# Band gap among crystals of three elements

The target is a band gap of 1.34 eV, within 0.10 eV, among 10 crystals of three elements. Each candidate is calculated in turn with r2SCAN, using the unnamed code. Each candidate's mean atomic mass, known beforehand, is given in the following table.

| candidate | structure | mean atomic mass (u) |
|---|---|---|
| NaSrBr3 | cubic perovskite | 70.1 |
| Ga3AlN4 | Cmc2_1 | 36.5 |
| SnSeS | P3m1 | 76.6 |
| Bi4Ge3O12 | I-43d | 65.6 |
| AlGa3O6 | R3 | 33.2 |
| Cd3HgS4 | I-42m | 83.3 |
| ZrSi3O8 | Pmm2 | 25.3 |
| TaO2F | P4_2/mmc | 58.0 |
| CsPdSe3 | I4/mmm | 95.2 |
| YGa3N4 | P3m1 | 44.3 |

For crystals of three elements, earlier results show that the band gap is mostly smaller where the mean atomic mass is higher. This rule guides which candidate comes next.

Starting with ZrSi3O8 gives 4.43 eV. With the result too high, NaSrBr3 is chosen for its higher mean atomic mass of 70.1 u. It returns 3.71 eV. Since the result exceeds the target, CsPdSe3 follows, its mean atomic mass being higher at 95.2 u. The result is 0.00 eV. The last two points, taken on a straight line, suggest a mean atomic mass of about 86.1 u. The best remaining match is Cd3HgS4, with 83.3 u, and its result is 1.07 eV. Linear estimate: a mean atomic mass near 80.3 u. The closest remaining candidate is SnSeS, at 76.6 u, with a result of 1.29 eV. This is the crystal the search was looking for, found after five runs.